To find a maximum zone-centre phonon frequency without LO shift of 712 cm⁻¹ within 20 cm⁻¹ among 14 crystals of space group I4_1md, candidates are calculated one at a time with MACE-MPA-0 in MACE 0.3.16. The table gives the known mean atomic mass of each candidate.

```
candidate,mean atomic mass (u)
VSiO4,23.8
HfSnO4,60.2
WMoB2,75.4
NiAsO4,32.9
MnMoB2,43.1
W2Si3Ge,87.4
WP,107.4
GePbO4,57.3
HfGeO4,52.5
LaMgSi,63.8
TiRuO4,35.5
NbP,61.9
ReMoB2,75.9
TiMoN,52.6
```

Among crystals of space group I4_1md, a higher mean atomic mass has mostly gone with a lower maximum zone-centre phonon frequency without LO shift in earlier results. The choice is guided by this. The search begins with WP, with a maximum zone-centre phonon frequency without LO shift of 385 cm⁻¹. The value falls short of the target, so LaMgSi, with a lower mean atomic mass of 63.8 u, comes next and gives 344 cm⁻¹. LaMgSi moved away from the target despite the rule of thumb, showing that the mean atomic mass does not decide alone. The search continues. A lower mean atomic mass should raise the result, so VSiO4 (23.8 u) is calculated next, giving 788 cm⁻¹. A straight line through the last two results puts the target at a mean atomic mass of about 30.6 u. Of those left, NiAsO4 (32.9 u) comes nearest and gives 709 cm⁻¹. This result is within tolerance of the target, so this is the crystal sought.